Strain along [100] under uniaxial stress required for a given transverse strain of Ni2WMo2 (C2/m)

The aim is to find the strain along [100] under uniaxial stress at which Ni2WMo2 (C2/m) has a transverse strain of -0.618 %, within 0.060 %. The transverse strain is calculated with PBE in VASP. Runs are possible only at the following settings: -2, -1, +1 and +2 %.

The first run, at +1 %, gives -0.308 %. With the result too high, the search turns to the side indicated by physics: a crystal that is stretched in one direction usually shrinks across it. Accordingly, +2 % is run next and returns -0.615 %. The value is within the tolerance. The search ends.